Out of 11 crystals that contain sulfur, we want one whose maximum zone-centre phonon frequency without LO shift comes to 337 cm⁻¹, with a tolerance of 10 cm⁻¹. The maximum zone-centre phonon frequency without LO shift is computed with PET-OMat-S in UPET, one candidate after another.

Before starting, here is the mean atomic mass of every candidate, taken as known.

```
candidate,mean atomic mass (u)
Mg6TeSe4S (P3m1),51.8
YCuS2 (P-4m2),54.1
MgHg5S6 (Cm),101.6
MgZn2SeS2 (P3m1),49.7
PdSnTe2S2 (P2/m),90.7
Zn4As2S (P4/mmm),63.3
Cd3CoS4 (Amm2),65.6
Li4SiGeS6 (P1),26.7
Hg3SeS2 (P3m1),124.1
WSO6 (P4/mmm),39.0
ZrZnCu2S4 (I-4),51.5
```

Within crystals that contain sulfur, earlier results link the two properties. Crystals with a higher mean atomic mass mostly have a lower maximum zone-centre phonon frequency without LO shift, and we pick the next candidate with this in mind. The first candidate is YCuS2, and its maximum zone-centre phonon frequency without LO shift comes out as 307 cm⁻¹. The value is below the target, so we go to a lower mean atomic mass. MgZn2SeS2, with 49.7 u, gives 340 cm⁻¹. This crystal meets the target of 337 cm⁻¹ within the tolerance, so we stop after two runs.